We want to find the biaxial strain in its plane at which BiSbTeSe2 (single layer) has a band gap of 0.77 eV, give or take 0.01 eV. To find it, we run PBEsol in VASP. The set of possible runs is limited to 0, +0.75, +1.5 and +2.25 %.

Starting at +2.25 %, the result is 0.68 eV. So the opening run was at the edge of the range, and it gave too low a value. There is no room to go further out, which means every remaining candidate is on one side. We take +0.75 % next and get 0.78 eV.

That is within the tolerance, so the search ends here, after two runs. Interpolating between the runs, we'd hit exactly 0.77 eV at about +0.900 %.